Our task is to find, among 13 crystals that contain germanium, a crystal with a longitudinal speed of sound of 8.30 km/s, within 0.10 km/s. Each candidate is calculated in turn with rigid-ion Morse, using LAMMPS. The following table summarises the volume per atom for all candidates, as obtained in earlier calculations.

```
candidate	structure	volume per atom (Å³)
Mg2GeSnO6	Cm	11.9
Sr2SiGeO6	Pmma	10.8
SiGeSn2O8	P2/m	10.4
Ni4SiGeO8	F-43m	9.8
GeSnO4	P-42_1m	10.6
Mg2GeO4	P-3m1	11.4
ZrGe3O8	Cmmm	10.2
ZrGeO4	I4_1/amd	11.8
TiSiGe2O8	Cmmm	9.4
Ti2SiGeO8	Imm2	9.7
Si3GeO8	Cmmm	8.6
MgZnSiGeO6	R3	9.5
Zn4SiGeO8	P3m1	10.7
```

Our choice is guided by earlier results for crystals that contain germanium, in which a larger volume per atom mostly went along with a lower longitudinal speed of sound.

The first candidate is Sr2SiGeO6, and the calculation gives a longitudinal speed of sound of 7.72 km/s.

To raise the result, a candidate with a smaller volume per atom is selected: SiGeSn2O8 (10.4 Å³), giving 8.27 km/s.

The calculation for SiGeSn2O8 gives 8.27 km/s, which meets the target, so the search ends after two runs.